This section looks for the biaxial strain in the (001) plane at which the mean nearest-neighbour distance of ZrSiO4 (I4_1/a) is 1.715 Å, within 0.001 Å. All runs use rigid-ion Morse in LAMMPS. Calculations can be carried out only at the following settings: -1, -0.5, 0, +0.5 and +1 %.

At 0 %, the first run gives 1.725 Å. It is known that stretching a crystal usually moves its atoms apart. With the current value too high, the search moves to −1 %, and the run returns 1.715 Å. That result lies within the tolerance, so the search stops here after two runs.